Using HSE06@PBE in GPAW, we calculate the minimum direct gap of 9 crystals that contain potassium one at a time until one lies within 0.3 eV of 2.8 eV. The geometries used here come from earlier relaxations with PBEsol.

Each candidate's mean atomic mass is already available. The table lists it.

| candidate | structure | mean atomic mass (u) |
|---|---|---|
| K2NaAlF6 | Fm-3m | 24 |
| KNaTe | P4/nmm | 63 |
| K2GeF6 | P-3m1 | 29 |
| K4HgAs2 | R-3m | 72 |
| CsKBr2 | P-3m1 | 83 |
| K2NaInF6 | Fm-3m | 33 |
| KYSe2 | R-3m | 71 |
| K2Na2Br2O | I4/mmm | 43 |
| K2AuAs | Cmcm | 88 |

The search is guided by earlier results for crystals that contain potassium: where the mean atomic mass is higher, the minimum direct gap is mostly smaller. For K2NaAlF6, the first candidate, the calculation gives 9.4 eV. The value is too high. K4HgAs2, with a higher mean atomic mass of 72 u, comes next and gives 1.4 eV. The last two results, joined by a straight line, point to a mean atomic mass near 64 u. Running KNaTe, whose mean atomic mass of 63 u is the nearest among those left, gives 2.8 eV. KNaTe reaches 2.8 eV, close enough to 2.8 eV, after three runs.